The task was to find the biaxial strain in the (0001) plane that brought the band gap of Ga3InO6 (R3) to 2.371 eV, within 0.020 eV. Each run was an LDA calculation done in VASP. We could only run calculations at 0, +1, +2 and +3 %, so we limited the search to these settings.

As a starting point we chose +1 %. The result was 2.233 eV.

We were below the target and did not yet know the direction, so we tested +3 %. The result was 1.880 eV.

A linear estimate from the last two runs put the target near +0.2 %. We used 0 %, the closest setting we could take, and obtained 2.379 eV.

This was within the tolerance, so the search stopped here.

The table below lists all the runs described above, in the order in which they were made.

| strain (%) | band gap (eV) |
|---|---|
| 1 | 2.233 |
| 3 | 1.880 |
| 0 | 2.379 |